### Finding the biaxial strain in the (0001) plane that gives BaAlBO3F2 (P-62c) the wanted minimum direct gap

For BaAlBO3F2 (P-62c), the task is to tune the biaxial strain in the (0001) plane until the minimum direct gap is 9.27 eV to within 0.01 eV. The calculations were done with PBE0@PBE in GPAW 26.7.0. For the geometries, I used structures that had already been relaxed with PBEsol, a different method. Runs are limited to -1.5, -1, -0.5 and 0 %, and no other settings are available.

First run: 0 %, giving 9.16 eV. That first value was too low, and because it came from the setting at the edge of the range, there's just one direction left to try. -1 % came next and gave 9.24 eV. From the last two runs, a linear estimate gives about -1.37 %. The next run is at -1.5 %, the closest setting available, and it gives 9.28 eV. Good enough, as it's inside the tolerance, and the search ends there.